Among 8 crystals of two elements, we look for a minimum direct gap of 1.01 eV within 0.09 eV, calculating one candidate after another with PBEsol in ABINIT. All crystals entered the calculations in structures previously relaxed with r2SCAN. The mean atomic masses of the candidates, known in advance, are:

| candidate | mean atomic mass (u) |
|---|---|
| CdTe (wurtzite) | 120.00 |
| GaP (zinc blende) | 50.35 |
| SrO2 (I4/mmm) | 39.87 |
| CdS (wurtzite) | 72.23 |
| BaO2 (I4/mmm) | 56.44 |
| CaO2 (I4/mmm) | 24.03 |
| CdSe (wurtzite) | 95.69 |
| Si7Ge (I-42m) | 33.65 |

Among crystals of two elements, a higher mean atomic mass has mostly gone with a smaller minimum direct gap in earlier results, and the search uses this as a guide.

The first candidate is CdSe, and its minimum direct gap comes out as 0.48 eV. Since the value is below the target, we turn to CdS, with a lower mean atomic mass of 72.23 u. It returns 1.03 eV. The target is met by CdS, at 1.03 eV.